Finding a target elastic constant C11 among crystals that contain selenium

Target: an elastic constant C11 of 66.9 GPa, within 2.0 GPa. Candidates: 10 crystals that contain selenium. Method: r2SCAN+D4 in the unnamed code, one calculation at a time. We start from known values. Earlier calculations give the following formation energy for the candidates:

```
candidate   structure  formation energy (eV/atom)
Al2TeSe         P-6m2                      −0.599
Ga2SeS          P-6m2                      −0.746
In2SeS          P-6m2                      −0.708
In2SeS          P-3m1                      −0.708
InCuSe2      P6_3/mmc                      −0.367
CsSe2O6         Fd-3m                      −0.774
Ga2TeSe         P-6m2                      −0.519
Al2SeS          P-6m2                      −0.932
BiSbSe3           R3m                      −0.348
Ga3InSe2S2       P3m1                      −0.721
```

In crystals that contain selenium, the elastic constant C11 is mostly lower where the formation energy is higher. Earlier results show this, and we use it to choose. For Ga2TeSe, the first candidate, the calculation gives 89.2 GPa. The last result is too high. So a crystal with a higher formation energy is next: InCuSe2, with −0.367 eV/atom. It gives 66.8 GPa. This crystal matches the target 66.9 GPa. The search stops after two runs.